For HfTiCN (Pm), the aim is a volume per atom of 11.052 Å³, within 0.008 Å³, and the quantity to be varied is the strain along [001] under uniaxial stress. The calculations were carried out at the r2SCAN level in VASP 6.6.1. Calculations are, however, available only at -0.8, 0, +0.8 and +1.6 %, so the answer must be drawn from these settings alone.

The first run, at 0 %, gives 11.001 Å³. +1.6 % is the setting taken next. The reasoning is straightforward: the value is at present too low, and stretching a crystal usually gives it more volume. At +1.6 % the calculation gives 11.111 Å³. A straight line through the last two runs reaches the target at about +0.74 %. The nearest available setting is +0.8 %, which gives 11.056 Å³. This agrees with the target of 11.052 Å³ to within the tolerance, and the search ends after three runs.